Biaxial strain in the (0001) plane as a control on the minimum direct gap of TiSnS4 (P-3m1)

The task was to find the biaxial strain in the (0001) plane that brought the minimum direct gap of TiSnS4 (P-3m1) to 1.51 eV, within 0.01 eV. Calculations were done with G0W0@PBE in VASP. All structures had first been relaxed with PBE+D3(BJ). Runs were possible only at 0, +0.8, +1.6 and +2.4 %.

We started at 0 %, which gave 1.58 eV.

Because the first run, at an extreme setting, already gave a value that was too high, the search could only move in one direction. +1.6 % came next and gave 1.44 eV.

A linear estimate from the last two runs put the target near +0.80 %, so we ran at +0.8 %, the closest setting available. It gave 1.50 eV.

This was within the tolerance, and the search ended after three runs.